The target is a lattice parameter a of 4.353 Å for Li3Sb (I4/mmm), within 0.010 Å. The setting to vary is the share of Sb replaced by As. Each run uses MACE-MPA-0 in MACE. The available settings are 0, 33.3, 66.7 and 100 %, and no others.

The calculation at 0 % comes first. It gives 4.638 Å. The first value was too high, and it came from an end setting. Only one direction is open. The next run uses 66.7 % and gives 4.454 Å. The value moved toward the target but did not reach it. A run further on, at 100 %, gives 4.351 Å. The value lies within the tolerance, so we stop. Between the runs, the value would be exactly 4.353 Å at about 99.4 %.